### Locating a crystal with a set effective hole mass among crystals of four elements

Among 15 crystals of four elements, one with an effective hole mass of 0.290 mₑ (tolerance 0.050 mₑ) is sought. Candidates are calculated one by one using r2SCAN in GPAW 26.7.0. Table of band gaps for all candidates, taken from earlier calculations:

```
candidate   structure  band gap (eV)
Tl3AsSe2S          Cm            0.9
HfCdMoO6         P312            2.5
LaScAl2O6      P4/mmm            2.4
Al2B4P5N         C222            0.6
Mg5Hg3SeS7       P3m1            1.0
Zn2AgBO4        I-42m            0.9
Zn3PbSe2S2       Cmm2            1.1
ZnBiAsSe          R3m            0.4
HfPtSn2Se8       C2/m            0.4
Zn4Si3GeN8        P-4            3.4
MgCdHg2Se4       Pmm2            0.6
NaAgH2S2           Pm            2.1
SiGe2SnO8          Pm            2.6
Al6Sb3As2P         Pm            1.0
NbInPb2O6      P4/mmm            1.3
```

In earlier results for crystals of four elements, band gaps and effective hole masses mostly moved in the same direction: a larger band gap, a larger effective hole mass. This trend guides the selection here.

Starting with Tl3AsSe2S, the calculated effective hole mass is 0.423 mₑ.

The result is too high. Al2B4P5N, with a smaller band gap (0.6 eV), follows and gives 0.404 mₑ.

The value exceeds the target. Next is ZnBiAsSe, which has a smaller band gap (0.4 eV). Result: 0.305 mₑ.

The value agrees with 0.290 mₑ within tolerance, which identifies this crystal as the one being searched for.